Using PBEsol in GPAW 26.7.0, the bulk modulus is calculated for one candidate after another, in order to find which of 14 crystals that contain lanthanum reaches 50.7 GPa within 5.0 GPa. The values of formation energy from earlier calculations are collected in the following table.

```json
[
  {"candidate": "CsLaSe2", "structure": "R-3m", "formation energy (eV/atom)": -1.79},
  {"candidate": "LaYAl2O6", "structure": "P4/mmm", "formation energy (eV/atom)": -3.32},
  {"candidate": "LiLa", "structure": "CsCl type", "formation energy (eV/atom)": 0.18},
  {"candidate": "LaYO3", "structure": "P3m1", "formation energy (eV/atom)": -3.52},
  {"candidate": "LaPt2", "structure": "cubic Laves", "formation energy (eV/atom)": -1.05},
  {"candidate": "LaP", "structure": "rock salt", "formation energy (eV/atom)": -1.57},
  {"candidate": "LaLuO3", "structure": "P-6m2", "formation energy (eV/atom)": -3.26},
  {"candidate": "LaPd3", "structure": "Cu3Au type", "formation energy (eV/atom)": -0.77},
  {"candidate": "LaN", "structure": "rock salt", "formation energy (eV/atom)": -1.37},
  {"candidate": "LaBi", "structure": "rock salt", "formation energy (eV/atom)": -1.07},
  {"candidate": "KLaSn2O6", "structure": "P4/mmm", "formation energy (eV/atom)": -2.22},
  {"candidate": "LaGa3", "structure": "Cu3Au type", "formation energy (eV/atom)": -0.52},
  {"candidate": "LaSc3", "structure": "Cu3Au type", "formation energy (eV/atom)": 0.09},
  {"candidate": "LaLuO3", "structure": "P6_3/mmc", "formation energy (eV/atom)": -3.50}
]
```

The choice is guided by earlier results for crystals that contain lanthanum: where the formation energy is higher, the bulk modulus mostly takes a smaller value. The first crystal calculated is LaP, with a result of 77.9 GPa. Since the value is too high, a candidate with a higher formation energy is chosen, namely LaPt2 (-1.05 eV/atom). The calculation gives 163.1 GPa. The result for LaPt2 moved away from the target, contrary to the rule of thumb. The formation energy is therefore not all that determines the result. The search continues. To lower the result, the search moves to a higher formation energy: LiLa, with 0.18 eV/atom, gives 22.3 GPa. The last two results, joined by a straight line, point to a formation energy of about -0.07 eV/atom. The nearest candidate left is LaSc3 (0.09 eV/atom), which gives 45.8 GPa. This crystal is therefore the one sought, and the search ends.